**Finding the pressure at which Sr2HfTiO6 (P4/mmm) reached a chosen lattice parameter a**

In this example we wanted to know at which pressure the lattice parameter a of Sr2HfTiO6 (P4/mmm) reached 4.022 Å, within 0.005 Å. We answered this with PET-OMat-S calculations in UPET. We restricted ourselves to 0, 5, 10 and 15 GPa, because no calculations could be carried out at any other setting.

The first run, at 0 GPa, gave 4.060 Å.

We were too high at this stage. Since pressure usually shortens the lattice parameters, we moved to 10 GPa, on the side that should correct this. That run gave 3.987 Å.

A linear estimate from the last two runs put the target near 5.2 GPa. We used 5 GPa, the closest setting we could take, and obtained 4.021 Å.

The value lay within the tolerance, and the search was complete after three runs.